This search covers 15 crystals of space group C2/m. The aim is a density of 11.24 g/cm³, within 0.30 g/cm³, calculated with SevenNet-l3i5 in SevenNet, one crystal after another. We already have the mean atomic mass of each candidate, listed here:

```
candidate    mean atomic mass (u)
ZrTiN2                       41.8
ZrAl6W                       54.6
Ti3SnO8                      32.5
Mo2As3                       83.3
Ba2Bi2Se3O2                 106.8
Li2ZnGeO4                    27.0
KNaCo4Se4                    61.4
Zr2Nb2ReW                   123.1
Sr2MgB2S6                    37.6
Zn2CdSnO4                    53.2
K8NbGaO8                     33.5
MgZn2SnO4                    42.2
Sc2InN3                      41.1
PdBi2                       174.8
Li3La2YO6                    40.3
```

For crystals of space group C2/m, earlier results link a higher mean atomic mass to a higher density in most cases. That guides which candidate comes next.

The calculation for Li2ZnGeO4, our first pick, gives 4.79 g/cm³. Below target, so a higher mean atomic mass is next: Zr2Nb2ReW (123.1 u) gives 10.58 g/cm³. We need a higher value and turn to PdBi2, with a higher mean atomic mass of 174.8 u. It returns 11.11 g/cm³. This is the crystal we want, and the search ends.